This experiment searches 13 crystals with the Heusler structure for a Fermi velocity of 6.857 ×10⁵ m/s, with a tolerance of 0.300 ×10⁵ m/s. The Fermi velocity of each candidate is obtained separately with LDA in VASP 6.6.1.

Values of mean nearest-neighbour distance from earlier calculations are given for all candidates in the table below.

| candidate | mean nearest-neighbour distance (Å) |
|---|---|
| TiAlRu2 | 2.5911 |
| NiAg2Sn | 2.7372 |
| TiNi2Sb | 2.5962 |
| Mg2CdCu | 2.8010 |
| CrCo2Ge | 2.4274 |
| MnGa2Co | 2.4612 |
| CuRh2Sn | 2.6343 |
| Al2CoPt | 2.5410 |
| Al2NiRu | 2.5108 |
| AlCo2Mo | 2.4953 |
| CuAu2Sn | 2.7983 |
| Li2AgBi | 2.8149 |
| MnNi2Sn | 2.5521 |

Earlier results for crystals with the Heusler structure show that those with a larger mean nearest-neighbour distance mostly have a higher Fermi velocity. This guides the choice of candidates.

First to be calculated is CuRh2Sn, with 5.356 ×10⁵ m/s.

Below target. Next: NiAg2Sn, larger mean nearest-neighbour distance (2.7372 Å). Result: 7.005 ×10⁵ m/s.

This crystal meets the target of 6.857 ×10⁵ m/s, which concludes the search after two runs.